# Setting share of As replaced by Sb so that AlInAsP (Pm) has the wanted band gap

The aim is to find the share of As replaced by Sb at which AlInAsP (Pm) has a band gap of 0.3 eV, to within 0.1 eV. The runs use PBE in GPAW. These calculations start from structures that had already been relaxed with PBEsol. The settings available for the runs are 0, 25, 50 and 100 %, and no others.

At 100 %, the first result is 0.0 eV.

The value from the first run, made at the extreme setting, is too low. With only one direction left, we take 50 % next. The result is 0.3 eV.

That result is close enough to the target of 0.3 eV, and we stop after two runs.